Which of 9 crystals that contain arsenic has a band gap of 1.4 eV, within 0.1 eV? We calculate the band gap one candidate at a time with RPBE in GPAW 26.7.0. The candidates and their mean nearest-neighbour distances, known from earlier calculations, are listed below.

| candidate | structure | mean nearest-neighbour distance (Å) |
|---|---|---|
| SrPd2As2 | I4/mmm | 2.766 |
| AlAs | wurtzite | 2.500 |
| Al2InAs3 | P3m1 | 2.526 |
| Al2AsP | P-4m2 | 2.436 |
| Al2SbAs | P-4m2 | 2.579 |
| Ga2SbAs | P-4m2 | 2.595 |
| B2SbAs | P-4m2 | 2.172 |
| AlAs | Pa-3 | 2.450 |
| In2SbAs | P-4m2 | 2.772 |

The choice of candidates was guided by earlier results for crystals that contain arsenic, in which a larger mean nearest-neighbour distance mostly came with a smaller band gap.

The first candidate is Al2SbAs, whose band gap comes out as 0.8 eV. The result is below the target, so Al2AsP, with a smaller mean nearest-neighbour distance of 2.436 Å, is calculated next and gives 1.4 eV. Its value matches the target of 1.4 eV within the tolerance, so this crystal is the one the search was looking for.